Which of 11 crystals of space group Cm that contain molybdenum has a density of states near the Fermi level of 0.571 states/eV per atom, to within 0.020 states/eV per atom? Candidates are calculated one after another with PBE in CP2K 2026.2.

The table below shows the volume per atom of each candidate, as obtained in earlier calculations.

```json
[
  {"candidate": "Ta2MoSi5Ge", "volume per atom (Å³)": 14.64},
  {"candidate": "Ti2NiMo3", "volume per atom (Å³)": 15.33},
  {"candidate": "Ti2MoSi5Ge", "volume per atom (Å³)": 14.38},
  {"candidate": "TaWMo2P4", "volume per atom (Å³)": 14.95},
  {"candidate": "W2MoSi5Ge", "volume per atom (Å³)": 13.93},
  {"candidate": "MoAsP", "volume per atom (Å³)": 16.10},
  {"candidate": "Nb2MoSi5Ge", "volume per atom (Å³)": 14.77},
  {"candidate": "ZnAlRe2Mo2", "volume per atom (Å³)": 15.07},
  {"candidate": "WMoN3F3", "volume per atom (Å³)": 15.85},
  {"candidate": "W2MoSi3Ge3", "volume per atom (Å³)": 14.59},
  {"candidate": "MoSiGe", "volume per atom (Å³)": 14.58}
]
```

In earlier results for crystals of space group Cm that contain molybdenum, those with a larger volume per atom have, for the most part, a higher density of states near the Fermi level. The selection of candidates takes this into account.

For the first candidate, Nb2MoSi5Ge, the calculation yields 0.273 states/eV per atom. With the value too low, Ti2NiMo3 is chosen next for its larger volume per atom of 15.33 Å³. The calculation returns 1.149 states/eV per atom. Linear estimation from the two latest results points to a volume per atom near 14.96 Å³. The remaining candidate closest to this is TaWMo2P4 (14.95 Å³), for which the result is 0.506 states/eV per atom. A linear estimate from the two most recent results places the target near a volume per atom of 14.99 Å³. The closest remaining candidate is ZnAlRe2Mo2 (15.07 Å³), which yields 0.568 states/eV per atom. With this result inside the tolerance, the crystal sought has been found after four runs.